### The minimum optical phonon frequency of crystals that contain nitrogen: finding a match to a target

With optPBE-vdW in VASP 6.6.1, the minimum optical phonon frequency of 9 crystals that contain nitrogen is calculated in turn to find one within 6.00 cm⁻¹ of 43.55 cm⁻¹. Known values of mean atomic mass for the candidates:

| candidate | structure | mean atomic mass (u) |
|---|---|---|
| SiBPN4 | R3 | 18.0 |
| HfNbN2 | P6_3/mmc | 74.9 |
| Zn2GaPN4 | I-4 | 35.9 |
| Mg2TaN3 | C2/m | 45.3 |
| ZnAlSeN | R3m | 46.3 |
| Au2C2SN2O | Pm | 61.8 |
| BN | wurtzite | 12.4 |
| CdGeN2 | R-3m | 53.3 |
| ZrHfN2 | P6_3/mmc | 74.4 |

Earlier results for crystals that contain nitrogen show that those with a higher mean atomic mass mostly have lower values of minimum optical phonon frequency. This guides the choice.

The first result, for CdGeN2, is 76.22 cm⁻¹. The value is too high, so Au2C2SN2O is tried next for its higher mean atomic mass of 61.8 u. It gives 44.47 cm⁻¹. The search therefore ends here with the crystal sought.